### Screening crystals of space group P3_121 for a chosen minimum direct gap

Here the question was which of 13 crystals of space group P3_121 reaches a minimum direct gap of 7.9 eV, to within 0.2 eV. The candidates were done one after another with HSE06@PBE in GPAW. The crystal structures themselves had been relaxed beforehand with a different method, PBE. The table below gives the mean atomic mass of each candidate, which was known in advance.

| candidate | mean atomic mass (u) |
|---|---|
| BeH2 | 3.7 |
| BeBr2 | 56.3 |
| GaSbO4 | 42.6 |
| AlPO4 | 20.3 |
| AlNO4 | 17.5 |
| BeF2 | 15.7 |
| BeCl2 | 26.6 |
| S | 32.1 |
| SnO2 | 50.2 |
| HgTe | 164.1 |
| GaAsO4 | 34.8 |
| SiO2 | 20.0 |
| BaZnO2 | 58.7 |

A helpful pattern from earlier work on crystals of space group P3_121 is that those with a higher mean atomic mass mostly have a smaller minimum direct gap. We can use that to decide which candidate to try. The search begins with HgTe. Its minimum direct gap is 1.2 eV. The result is below the target. I therefore moved to a crystal with a lower mean atomic mass, namely BeBr2 (56.3 u), which gives 6.2 eV. From a linear estimate based on the last two results, a mean atomic mass of about 19.6 u is needed. Among the remaining crystals SiO2, at 20.0 u, is nearest to that. It gives 7.8 eV. That is close enough to 7.9 eV, so the search stops with this crystal.